The aim is to find the biaxial strain in the (001) plane at which SiGeN2O (P2_1) has a mean nearest-neighbour distance of 1.7029 Å, to within 0.0008 Å. Calculations use PBEsol in VASP. The choice of setting is limited to -2.4, -1.2, 0, +1.2 and +2.4 %.

The first run, at 0 %, gives 1.6986 Å. The value so far is too low. Since stretching a crystal usually moves its atoms apart, the next setting is +2.4 %. It gives 1.7074 Å. From a straight line through the last two points, the target lies at about +1.2 %. The run at +1.2 % gives 1.7029 Å. That is close enough to 1.7029 Å. No further runs are needed.